The share of Se replaced by S at which ZrHfSe4 (single layer) has a mean nearest-neighbour distance of 2.5584 Å (tolerance 0.0030 Å) is determined from a series of PET-OMAD-S calculations with UPET 0.3.1. Calculations are available only at 0, 37.5, 62.5, 75 and 100 %.

The search begins at 75 % with a result of 2.5518 Å.

The value falls short of the target. One run does not show which way to go, so the next is at 62.5 %, giving 2.5598 Å.

The value of 2.5598 Å at 62.5 % lies within the tolerance, and the search ends after two runs.